## Which of the crystals of three elements meets the Debye temperature requirement

Out of 10 crystals of three elements, one with a Debye temperature of 126 K is wanted, within 20 K. The Debye temperature of each candidate is calculated separately, with r2SCAN+D3(BJ) in GPAW. Earlier calculations give the mean nearest-neighbour distance of each candidate, as listed below.

| candidate | structure | mean nearest-neighbour distance (Å) |
|---|---|---|
| KNaH2 | P4/mmm | 2.62 |
| CsPbBr3 | cubic perovskite | 3.19 |
| CsPbCl3 | cubic perovskite | 3.05 |
| KNaTe | P4/nmm | 3.23 |
| AlBP2 | R3m | 2.08 |
| AlIn3Sb4 | Pmm2 | 2.74 |
| CsPbI3 | cubic perovskite | 3.40 |
| HgCdSe2 | P-4m2 | 2.65 |
| Na4H3F | Pm-3m | 2.34 |
| AlBAs2 | R3m | 2.18 |

For crystals of three elements, earlier results indicate that the Debye temperature is mostly lower where the mean nearest-neighbour distance is larger. The choice of candidates follows this trend.

A first calculation for HgCdSe2 gives a Debye temperature of 155 K. The result is above the target. We therefore move to a crystal with a larger mean nearest-neighbour distance, namely AlIn3Sb4 (2.74 Å), which gives 224 K. The result for AlIn3Sb4 moved away from the target, against the rule of thumb, so the mean nearest-neighbour distance does not settle the matter on its own. The search continues. Since the value is too high, the next choice is CsPbCl3, with a larger mean nearest-neighbour distance of 3.05 Å. The result is 164 K. A linear estimate from the last two results places the target near a mean nearest-neighbour distance of 3.25 Å. The closest remaining candidate is KNaTe (3.23 Å), which gives 190 K. With KNaTe, the value moved away from the target despite the rule of thumb, so the mean nearest-neighbour distance is not the whole story. The search carries on from here. Since the value is too high, the next choice is CsPbI3, with a larger mean nearest-neighbour distance of 3.40 Å. The result is 119 K. This crystal meets the requirement, and the search ends here.